The question was which of these 9 crystals that contain carbon reaches a band gap of 7.862 eV, give or take 0.200 eV. I worked through them one by one with mBJ in VASP. I should mention that the geometries were relaxed beforehand with r2SCAN. These are the candidates, each with its known mean atomic mass:

| candidate | mean atomic mass (u) |
|---|---|
| Si7SnC8 (Cm) | 25.71 |
| RbAlC2O6 (R-3) | 23.25 |
| TiC3O8 (C2) | 17.66 |
| La2H2C (I-4m2) | 58.37 |
| Si7SnC8 (F-43m) | 25.71 |
| CsAlC2O6 (R-3) | 27.99 |
| SiGe7Sn2C10 (C2) | 44.70 |
| CO2 (P6_222) | 14.67 |
| Si2GeC5 (Cm) | 23.61 |

Among crystals that contain carbon, a higher mean atomic mass has mostly gone with a smaller band gap in earlier results. I let that steer which candidate to try. The first crystal I calculated was Si2GeC5, which gave 2.044 eV. That was too low. I tried CO2 next, with a mean atomic mass of 14.67 u, which is lower, and found 7.882 eV. That makes this the crystal I was after, matching 7.862 eV closely enough.